Search over strain along [001] under uniaxial stress for CoIrRu (Imm2). Target mean nearest-neighbour distance: 2.56 Å ± 0.01 Å. Method PBE, program VASP 6.6.1. The grid of settings is fixed at -2.4, -1.6, -0.8 and 0 %, so every run has to use one of these.

Run 1: 0 %, result 2.61 Å. As stretching a crystal usually moves its atoms apart, a value that is too high calls for a step toward -0.8 %. That run gives 2.59 Å. Right direction, not far enough. Next run at -1.6 %: 2.58 Å. Still short of the target. Further on, at -2.4 %: 2.56 Å. This is within tolerance of the target, so the search ends.